Selecting from aluminium-doped crystals by substitution energy

This brief records a search among 14 aluminium-doped crystals for a substitution energy of 1.22 eV (tolerance 0.20 eV). Each candidate is calculated in turn with GPAW at the PBEsol level.

For each candidate, the change in volume per atom has already been calculated. These values are as follows.

```
candidate  crystal structure                                                              defect  change in volume (%)
Si5Ge2Sn                P3m1                                          Al-doped, cell of 32 atoms                  0.43
Cd2SeS                   R3m  Al-doped, −3% biaxial strain in the (0001) plane, cell of 28 atoms                 -0.16
Ge2SiN4                   P1                                          Al-doped, cell of 28 atoms                  0.26
In2HgSe4                 I-4                                          Al-doped, cell of 35 atoms                 -0.06
ZrHfSi2O8              I-4m2                                          Al-doped, cell of 36 atoms                  1.10
ReB2                P6_3/mmc                                          Al-doped, cell of 24 atoms                  4.34
C                    diamond                                          Al-doped, cell of 54 atoms                  3.43
Si2Sn                  I-4m2                                          Al-doped, cell of 30 atoms                 -1.10
Zn3P2S8                P-4n2                                          Al-doped, cell of 26 atoms                 -0.31
TiSi2                   Cmcm                                          Al-doped, cell of 30 atoms                  0.51
TiSiC2                  P3m1                                          Al-doped, cell of 36 atoms                  0.59
K4ZnAsP                  R3m                                          Al-doped, cell of 28 atoms                  1.90
Si5SnC6                   Cm                                          Al-doped, cell of 24 atoms                  1.16
SiGe                   I-4m2                                          Al-doped, cell of 30 atoms                  0.82
```

Earlier results for aluminium-doped crystals show that those with a larger change in volume per atom mostly also have a higher substitution energy. This relation guides the choice of the next candidate. The first candidate is Al-doped Ge2SiN4, with a substitution energy of -0.71 eV. The last value being too low, Al-doped Si5SnC6 follows, with a larger change in volume per atom of 1.16 %. It returns 1.39 eV. This crystal therefore meets the requirement, and the search concludes after two runs.